Matching a wanted density of states near the Fermi level within films that contain molybdenum

r2SCAN calculations in the unnamed plane-wave code, one candidate at a time, are used to find which of 9 films that contain molybdenum has a density of states near the Fermi level of 0.40 states/eV per atom to within 0.02 states/eV per atom. The candidates and their mean nearest-neighbour distances, as found in earlier calculations, are as follows.

```
candidate         crystal structure    film  mean nearest-neighbour distance (Å)
TaMoN(101)                   P4/nmm   8.6 Å                                2.132
MoSiC2(11-20)                  P3m1   4.7 Å                                1.860
W5Mo2(100)                     Fmmm   7.9 Å                                2.564
Nb2Mo3(100)                    C2/m   6.5 Å                                2.623
Ta2Mo2CN(100)                 I-4m2   6.5 Å                                2.092
TiMo2Si6(001)                  C222  13.0 Å                                2.499
WMoSi3Ge(010)                  Amm2   6.8 Å                                2.537
Ba2MoO4(001)                 I4/mmm   6.7 Å                                2.251
TiMo3C2N2(11-20)              P-3m1   4.3 Å                                2.043
```

The choice of candidates follows a trend seen earlier for films that contain molybdenum. Those with a larger mean nearest-neighbour distance mostly have a higher density of states near the Fermi level.

WMoSi3Ge(010) is calculated first and gives 0.61 states/eV per atom.

The result is too high. Moving to a smaller mean nearest-neighbour distance, Ba2MoO4(001) at 2.251 Å gives 0.52 states/eV per atom.

A straight line through the last two results puts the target at a mean nearest-neighbour distance of about 1.870 Å. Nearest remaining: MoSiC2(11-20) (1.860 Å), which gives 0.41 states/eV per atom.

The result is close enough to 0.40 states/eV per atom, and the search ends with this crystal.